The search determines the pressure at which the shortest interatomic distance of PbI2 (2H-MoS2 type) reaches 3.166 Å to within 0.006 Å, using PBEsol calculations in the unnamed plane-wave code. The runs are restricted to 0, 0.3, 0.7, 1.5, 3, 5, 7.5 and 10 GPa.

Initially, at 0.7 GPa, the value is 3.185 Å. The result is too high, and because pressure usually brings the atoms closer together, the correction points toward 3 GPa. The run there gives 3.143 Å. A linear estimate places the target at about 1.74 GPa. The run at the nearest setting, 1.5 GPa, yields 3.169 Å. The target of 3.166 Å is thus met within the tolerance.